### The thickness of a hydrogen-capped film with (001) faces at which Si (diamond) reaches a target electron affinity

The question was at which thickness of a hydrogen-capped film with (001) faces the electron affinity of Si (diamond) comes to 4.024 eV, within 0.020 eV. We answered it with optB86b-vdW calculations in VASP. The geometries come from an earlier relaxation with PBE. The accessible settings are restricted to 5.5, 9.6, 13.7 and 17.8 Å.

The initial run at 9.6 Å resulted in 3.897 eV. Since one run alone gives no direction and the value was too low, a second run followed at 17.8 Å. It yielded 4.061 eV.

The target lies between the results at 9.6 Å and 17.8 Å, so the next run was at 13.7 Å, between them. It gave 4.012 eV. This lies within the tolerance of the target value. No further runs are needed.